# Locating the strain along [100] under uniaxial stress that gives CsPbIBr2 (Amm2) a chosen minimum direct gap

This brief seeks the strain along [100] under uniaxial stress that brings the minimum direct gap of CsPbIBr2 (Amm2) to 1.71 eV within 0.01 eV, using PBE in CP2K. The geometries used were relaxed with PBEsol in advance. The choice of setting is confined to -1.5, 0, +1.5 and +3 %.

The search starts at 0 %, which gives 1.62 eV. The result falls short of the target. To find the direction, a second run is made at +1.5 %, which gives 1.55 eV.

A straight line through the last two runs reaches the target at about -1.9 %. The nearest available setting is -1.5 %, which gives 1.71 eV. That is close enough to 1.71 eV, and the search finishes here.